Among 10 crystals that contain magnesium, one with a formation energy of −0.432 eV/atom, within 0.090 eV/atom, was sought. The formation energy was calculated for one candidate at a time with Quantum ESPRESSO 7.5 at the PBEsol level.

Values of volume per atom from earlier calculations are collected below for all candidates.

```
candidate	volume per atom (Å³)
Sr2MgWO6 (P4/mbm)	12.53
Mg3Sb2As2P2 (P-42m)	26.51
Mg3Pb5SeS7 (R3m)	22.85
Mg3Pd3P4 (P-43m)	18.61
MgSiO3 (Pnma)	8.20
LiMgPdSb (F-43m)	16.95
Mg3HgSe4 (P-43m)	26.78
MgZn3O4 (Pm)	11.81
Mg2SiGeN4 (P2_1)	11.21
MgMnTeSe (Pmm2)	28.35
```

Earlier results for crystals that contain magnesium show that those with a larger volume per atom mostly have a higher formation energy. This is used to guide the choice of candidates. The search was started with Mg2SiGeN4. Its formation energy was found to be −1.002 eV/atom. Since the last result was too low, a candidate with a larger volume per atom was taken. For LiMgPdSb (16.95 Å³), −0.595 eV/atom was obtained. A linear estimate from the last two results indicated a volume per atom of about 19.25 Å³. The nearest remaining candidate, Mg3Pd3P4 (18.61 Å³), yielded −0.381 eV/atom. This crystal is therefore the one that was sought, and the search is ended.